Goal: a lattice parameter a of 4.0041 Å, within 0.0400 Å, among 13 crystals of space group I-4m2. Method: PBE+D3(BJ) in GPAW, applied to one candidate after another. The candidates and their known mean atomic mass:

| candidate | mean atomic mass (u) |
|---|---|
| MgHg2SeS2 | 94.76 |
| In3As2P | 87.55 |
| SiSn2O2 | 59.50 |
| Al2GaSb3 | 81.49 |
| BeHg2SeS2 | 92.21 |
| AlIn2As3 | 80.23 |
| Ga3BiP2 | 80.02 |
| Hg2PbSeS2 | 125.25 |
| In3AsP2 | 80.22 |
| ZnHg2SeS2 | 101.61 |
| Al2GaN3 | 27.62 |
| Pb2CO2 | 91.68 |
| Ti2CO2 | 27.95 |

The trend holds within crystals of space group I-4m2. Earlier results link a higher mean atomic mass to a larger lattice parameter a in most cases. So the mean atomic mass guides the choice. We calculate Al2GaSb3 first. Its lattice parameter a is 4.3454 Å. The last result is too high. So the next candidate has a lower mean atomic mass: Ga3BiP2, at 80.02 u. It gives 4.0716 Å. We are above the target. We pick a crystal with a lower mean atomic mass. That is SiSn2O2, with 59.50 u, and it gives 3.7266 Å. The search ends here without a match. From the results so far and the rule that guided the search, the wanted crystal should have a mean atomic mass between 59.50 u and 80.02 u. None of the untried candidates has a mean atomic mass in that range. The closest result was that of Ga3BiP2, at 4.0716 Å.